Finding the pressure that gives Ni4Si3Ge (P2_1) a target change in volume per atom

The change in volume per atom of Ni4Si3Ge (P2_1) should come to −3.24 %, within 0.20 %. I search over the pressure, with r2SCAN in VASP 6.6.1. My choice is limited to 2, 4, 6 and 8 GPa.

At 2 GPa the result is −1.12 %. Since the first run sat at an extreme setting and gave too high a value, only one direction is left to search. The next run used 4 GPa. It gave −2.18 %. Drawing a straight line through the last two results, I expect the target at about 6.0 GPa. At 6 GPa, the nearest setting, the result is −3.18 %. This is close enough to −3.24 %. The search ends after three runs.